Here we search for the biaxial strain in the (0001) plane that gives Fe3Co10Pt (P3m1) a maximum atomic spin moment of 2.44 μB, with a tolerance of 0.02 μB, by running PBEsol calculations in the unnamed plane-wave code. Runs are available at -2, -1, 0, +1 and +2 % and at no other settings.

To begin, we try -2 %. The result is 2.13 μB.

The value from the first run, made at the end of the range, is too low. The remaining settings all lie on one side, so 0 % comes next. It yields 2.35 μB.

Drawing a straight line through the last two results, we expect the target near +0.8 %. We run at +1 %, the closest setting we can use, and get 2.43 μB.

That result is close enough to 2.44 μB, and we can stop.

To close this part, the following table gathers all the runs in the order they were carried out.

| strain (%) | max. spin moment of an atom (μB) |
|---|---|
| -2 | 2.13 |
| 0 | 2.35 |
| 1 | 2.43 |